At which biaxial strain in the (001) plane does the density of HfO2 (P4_2/nmc) attain 10.257 g/cm³, within a tolerance of 0.020 g/cm³? This question is addressed by PBE calculations in VASP. Calculations could be carried out only at -0.75, 0, +0.75 and +1.5 %.

At +1.5 %, the first result is 10.133 g/cm³.

The current value is too low. As stretching a crystal usually lowers its density, the appropriate next setting is +0.75 %, for which the calculation returned 10.257 g/cm³. This falls within the tolerance, and the search is accordingly concluded.